Matching a target change in volume per atom among point defects in crystals that contain molybdenum

The search covers 12 point defects in crystals that contain molybdenum. The goal is a change in volume per atom of 4.2 %, within 0.1 %. Each candidate is calculated in turn with rVV10 in the unnamed code. The candidates and their distances to the site's neighbours from earlier calculations are listed in the table.

| candidate | crystal structure | defect | mean distance to neighbours (Å) |
|---|---|---|---|
| Mo2Te3Se | P3m1 | 25% Cl | 2.668 |
| TaMo4Se10 | P1 | W-doped, cell of 30 atoms | 2.574 |
| WMo2Te4Se2 | P-6m2 | P-doped, cell of 36 atoms | 2.394 |
| W3MoTeSe7 | Cm | Sb-doped, cell of 24 atoms | 2.827 |
| W3MoTe8 | P-6m2 | 4.17% As | 2.565 |
| NbMoS4 | Cm | P-doped, cell of 36 atoms | 2.460 |
| Mo2TeSeS2 | P3m1 | As-doped, cell of 36 atoms | 2.585 |
| TiMoSe2S2 | P3m1 | As-doped, cell of 24 atoms | 2.579 |
| Mo4Te4Se3S | P3m1 | Ta-doped, cell of 48 atoms | 2.796 |
| WMo3Te4S4 | P3m1 | P-doped, cell of 48 atoms | 2.482 |
| NbMoSe4 | Pmma | 25% Fe | 2.491 |
| TaWMoS6 | P3m1 | Te-doped, cell of 36 atoms | 2.751 |

For point defects in crystals that contain molybdenum, earlier results link distance to the site's neighbours and change in volume per atom. A larger distance to the site's neighbours usually comes with a larger change in volume per atom. The next candidate is chosen on this basis.

First comes W3MoTe8 with 4.17% As, with a change in volume per atom of -1.2 %. This is below the target. A candidate with a larger distance to the site's neighbours is needed, and Sb-doped W3MoTeSe7 (2.827 Å) is chosen. It gives 4.2 %. This crystal is the one sought. No further candidates need checking.